A search among crystals of space group P-3m1 for a chosen band gap

This search aimed to find, among 16 crystals of space group P-3m1, one whose band gap came within 0.1 eV of 3.0 eV. Each candidate was calculated in turn with PBE using CP2K.

Values of the formation energy for all candidates came from earlier calculations and are shown below.

| candidate | formation energy (eV/atom) |
|---|---|
| Hf2InS3 | -1.2401 |
| ScAlBN3 | -0.6295 |
| MnPtTe2 | -0.2459 |
| LiSbS2 | -0.6267 |
| ZrHfNbN3 | -1.5536 |
| GaInCu2O4 | -1.1362 |
| Ba3Nb2CdO9 | -2.6745 |
| TiSiO4 | -2.7892 |
| AlInCu2O4 | -1.4505 |
| CoPd2Si6 | -0.2317 |
| Ba2MnSnO6 | -2.0983 |
| NiCu3Pt2 | -0.0572 |
| Ti4Al2CN | -0.9872 |
| Ga2InBiO6 | -1.4578 |
| SnPb2TeSe2 | -0.4621 |
| SrMgNb2Pb2O9 | -2.3475 |

Among crystals of space group P-3m1, earlier results had shown that a higher formation energy was mostly accompanied by a smaller band gap. I used this to choose the next candidate.

For the first candidate, LiSbS2, the calculation gave a band gap of 1.0 eV.

As the result lay below the target, SrMgNb2Pb2O9 was taken next for its lower formation energy of -2.3475 eV/atom, and it gave 2.8 eV.

From the last two results, a straight line suggested a formation energy of about -2.5387 eV/atom. Among those left, Ba3Nb2CdO9 was nearest at -2.6745 eV/atom, and its result was 3.0 eV.

After three runs, Ba3Nb2CdO9 was found to meet the target with 3.0 eV.